Task: among 16 crystals of space group Amm2, find one with a longitudinal speed of sound of 6.475 km/s, within 0.100 km/s. Method: rigid-ion Morse. Program: LAMMPS. One candidate per run. Earlier calculations give the mean nearest-neighbour distance of each candidate. The table lists them.

```
candidate   mean nearest-neighbour distance (Å)
ZrTiAl4O10                                1.835
MgZnGe4O10                                1.824
Sr2ZrSnO6                                 2.214
Ba3SrZr2O8                                2.249
MgZnSn4O10                                1.993
MgGeSnO5                                  1.910
Li8SiGeO8                                 1.809
BaCaZr2O6                                 2.205
MgTiGeO5                                  1.855
CaZn3O4                                   2.001
ZnSiO3                                    1.680
BaSiO3                                    1.851
Li8TiGeO8                                 1.860
BaSrZn2O4                                 2.135
Ba3SrSn2O8                                2.224
BaCaSn2O6                                 2.173
```

Among crystals of space group Amm2, a larger mean nearest-neighbour distance mostly goes with a lower longitudinal speed of sound, according to earlier results. We use this to choose the next candidate.

Run 1 is for ZnSiO3. It gives 7.155 km/s. The last result is too high, so the search moves to a larger mean nearest-neighbour distance. Li8SiGeO8 (1.809 Å) gives 7.891 km/s. This step went away from the target, although the rule of thumb said otherwise. So the mean nearest-neighbour distance does not explain everything. Li8SiGeO8 is set aside, and the search continues. To lower the result, a candidate with a larger mean nearest-neighbour distance is selected, namely CaZn3O4 (2.001 Å). It yields 5.402 km/s. A straight line through the last two results puts the target at a mean nearest-neighbour distance of about 1.918 Å. Closest among those left is MgGeSnO5 (1.910 Å), which gives 7.260 km/s. A linear estimate places the target near a mean nearest-neighbour distance of 1.948 Å. The next candidate is MgZnSn4O10 (1.993 Å), the closest of those remaining, with a result of 6.454 km/s. This is the crystal we were looking for. No further candidate is needed.